# Search among calcium vacancies for a crystal with a prescribed defect formation energy

It was to be determined which of 14 calcium vacancies has a defect formation energy of 4.09 eV within 0.30 eV. Candidates were calculated one after the other using UPET at the PET-OMat-S level. Values of outward shift of the neighbours from earlier calculations are collected below for all candidates.

| candidate | crystal structure | defect | mean outward shift of neighbours (Å) |
|---|---|---|---|
| CaRh2 | cubic Laves | Ca vacancy, cell of 23 atoms | -0.04 |
| Ca2AsCl | P3m1 | Ca vacancy (4-fold site), +1.5% biaxial strain in the (0001) plane, cell of 35 atoms | 0.02 |
| CaMgO4 | P2_1/c | Ca vacancy, cell of 23 atoms | 0.25 |
| SrCaBr4 | R-3m | Ca vacancy, cell of 23 atoms | 0.13 |
| CsCaCl3 | Cmmm | Ca vacancy, −1.5% biaxial strain in the (110) plane, cell of 29 atoms | 0.03 |
| CaZrPt6 | P4/mmm | Ca vacancy, cell of 31 atoms | -0.09 |
| Ca3Al2Ge2 | Immm | Ca vacancy (7-fold site), cell of 34 atoms | -0.07 |
| Ca3SnH2 | Cmcm | Ca vacancy (4-fold site), cell of 23 atoms | 0.21 |
| Ca4LiGaAs4 | Cm | Ca vacancy (6-fold site), cell of 29 atoms | 0.07 |
| CaAg | CsCl type | Ca vacancy, cell of 31 atoms | 0.15 |
| CaGa2 | P6_3/mmc | Ca vacancy, cell of 23 atoms | -0.07 |
| Ca2Al3As3 | P4mm | Ca vacancy (next to 8 Al and 4 As), cell of 31 atoms | -0.21 |
| Ca2BrN | R-3m | Ca vacancy, cell of 27 atoms | 0.25 |
| SrCaCu2P2 | P-3m1 | Ca vacancy, cell of 23 atoms | -0.02 |

Among calcium vacancies, a larger outward shift of the neighbours has mostly been found together with a higher defect formation energy in earlier results. The choice of the next candidate is guided by this. The search was started with the Ca vacancy in SrCaBr4. Its defect formation energy was found to be 7.48 eV. A result above the target was obtained, so the Ca vacancy in CaRh2 was selected, having a smaller outward shift of the neighbours of -0.04 Å. The calculation gave 3.30 eV. Drawing a straight line through the previous two results pointed to an outward shift of the neighbours of about -0.01 Å. Among those left, the Ca vacancy in SrCaCu2P2 (-0.02 Å) was closest. Its result was 3.53 eV. The value falls short of the target. Accordingly, the Ca vacancy in Ca2AsCl, whose outward shift of the neighbours is larger at 0.02 Å, was calculated next and yielded 4.06 eV. The target of 4.09 eV is thus met within the tolerance, and the search is concluded after four runs.